This search looks for the strain along [001] under uniaxial stress that brings the band gap of Si2GeN4 (P2_1/m) to 5.56 eV, to within 0.02 eV, using PBE0@PBE calculations in GPAW 26.7.0. A prior relaxation with PBE provided the crystal structures for these calculations. Only the settings 0, +0.8, +1.6 and +2.4 % are supported for runs.

At 0 %, the first run yields 5.73 eV. With the first run at an end of the range and its value too high, only one direction is left to explore. The workflow continues with +1.6 %: 5.59 eV. The direction was right, the step too small. Continuing to +2.4 % gives 5.51 eV. Between +1.6 % and +2.4 % the result passes the target of 5.56 eV, but both values stay outside the tolerance and no further setting is available. The best result is 5.59 eV, at +1.6 %. A straight line through the two results reaches the target at about +1.90 %.